The aim is to find the biaxial strain in the (100) plane at which LiBeAs (P4/nmm) has a density of 3.464 g/cm³ within 0.020 g/cm³, using PBEsol calculations in VASP 6.6.1. Runs are available only at -3, -1.5, 0, +1.5 and +3 %.

We begin at 0 % and obtain 3.550 g/cm³.
Because stretching a crystal usually lowers its density, a value that is too high calls for a move toward +3 %. That run gives 3.362 g/cm³.
From the last two runs, a straight line places the target at roughly +1.4 %, so the nearest available setting, +1.5 %, is run next and gives 3.454 g/cm³.
This meets the target of 3.464 g/cm³ within the allowed deviation. No further runs are needed.

The complete set of runs, in the order they were made, appears in the table below.

```
strain (%)  density (g/cm³)
0                     3.550
3                     3.362
1.5                   3.454
```